Goal: find the pressure at which Re (hcp) has a shear modulus of 189.5 GPa (±0.6 GPa). All runs used PBEsol in Quantum ESPRESSO. Runs are only available at 0, 2, 4 and 8 GPa.

A first run at 8 GPa gives 198.1 GPa.

The value from the first run, at the edge of the available settings, is too high. That leaves one direction only, and 2 GPa gives 189.3 GPa.

That is within the tolerance, so the search stops here.

For exactly 189.5 GPa, interpolation gives about 2.14 GPa.